**Crystals that contain arsenic selected by their shear modulus**

One by one, 10 crystals that contain arsenic are calculated with PET-OMAD-S+D3(BJ) in UPET, with the goal of finding a shear modulus of 37 GPa within 1 GPa.

Earlier calculations give the mean nearest-neighbour distance of each candidate, as listed in the following table.

\begin{tabular}{lrr}
\hline
candidate & structure & mean nearest-neighbour distance (Å) \\
\hline
Al3GaSbAs2P & Pm & 2.4180 \\
Al4Ga2AsP5 & Cm & 2.3466 \\
Ga3SbAsP & Imm2 & 2.4266 \\
Al6GaAs6P & Imm2 & 2.4171 \\
AlGa3BiAs3 & Amm2 & 2.4612 \\
AlGaInAs3 & Imm2 & 2.4659 \\
Al2In5SbAs6 & Imm2 & 2.5651 \\
AlGaInAs3 & Cm & 2.4558 \\
As2Te2Se & R3m & 2.7523 \\
AlInAsP & Pmm2 & 2.4266 \\
\hline
\end{tabular}

Earlier results give a useful pointer here: among crystals that contain arsenic, those with a larger mean nearest-neighbour distance tend, in most cases, to have a lower shear modulus. We begin with Al3GaSbAs2P, for which the calculation gives 35 GPa. Since the value is too low, we move to a crystal with a smaller mean nearest-neighbour distance, namely Al4Ga2AsP5 at 2.3466 Å. Its result is 42 GPa. From a linear estimate based on the last two results, the target should lie at a mean nearest-neighbour distance near 2.3976 Å. The nearest remaining candidate, Al6GaAs6P at 2.4171 Å, gives 37 GPa. This crystal is therefore the one being looked for, and the search stops.